Which of 14 crystals of three elements has an elastic constant C11 of 168 GPa, within 20 GPa? The elastic constant C11 is calculated with MACE-MPA-0+D3(BJ) in MACE 0.3.16, one candidate at a time.

Values of the mean nearest-neighbour distance for all candidates were available from earlier calculations and are collected below.

<table>
<tr><th>candidate</th><th>structure</th><th>mean nearest-neighbour distance (Å)</th></tr>
<tr><td>Mg2GeO4</td><td>I-42d</td><td>1.83</td></tr>
<tr><td>LiAgCl2</td><td>P4/mmm</td><td>2.68</td></tr>
<tr><td>B2PN</td><td>P-6m2</td><td>1.65</td></tr>
<tr><td>ZrTi2S6</td><td>P-3m1</td><td>2.47</td></tr>
<tr><td>LiInO2</td><td>R-3m</td><td>2.21</td></tr>
<tr><td>NbCuS3</td><td>R3c</td><td>2.30</td></tr>
<tr><td>Mg2Zn3O5</td><td>I-4m2</td><td>1.98</td></tr>
<tr><td>Al3GaO6</td><td>R-3</td><td>1.87</td></tr>
<tr><td>LiInSe2</td><td>P-4m2</td><td>2.52</td></tr>
<tr><td>Al3AsP2</td><td>P3m1</td><td>2.37</td></tr>
<tr><td>BiSb5Se6</td><td>P3m1</td><td>2.85</td></tr>
<tr><td>Zr3Si3N8</td><td>P-6</td><td>1.83</td></tr>
<tr><td>Ga3In5Te8</td><td>P3m1</td><td>2.71</td></tr>
<tr><td>La2Si2O7</td><td>Fd-3m</td><td>1.96</td></tr>
</table>

Since earlier results for crystals of three elements mostly pair a larger mean nearest-neighbour distance with a lower elastic constant C11, the candidates are chosen accordingly.

A first calculation for LiAgCl2 gives 56 GPa.

The value is too low, so we turn to Al3AsP2, whose mean nearest-neighbour distance is smaller at 2.37 Å. Its result is 162 GPa.

This crystal meets the target of 168 GPa within the tolerance, and the search stops.